The mean nearest-neighbour distance of HfS2 (single layer) is to be brought to 2.557 Å, within 0.001 Å, by varying the biaxial strain in its plane. Each run is an MS2 calculation in GPAW. Only the settings 0, +0.75, +1.5 and +2.25 % are available for runs.

Starting at 0 %, the result is 2.541 Å. The result so far is too low. As stretching a crystal usually moves its atoms apart, the search moves to +1.5 %, which yields 2.553 Å. By a straight line through the last two points, the target lies at about +2.00 %. +2.25 % is nearest and gives 2.559 Å. The target 2.557 Å lies between the results of the neighbouring settings +1.5 % and +2.25 %, yet both miss the tolerance. Closest: +2.25 %, giving 2.559 Å. Linear interpolation puts the target at about +2.00 %.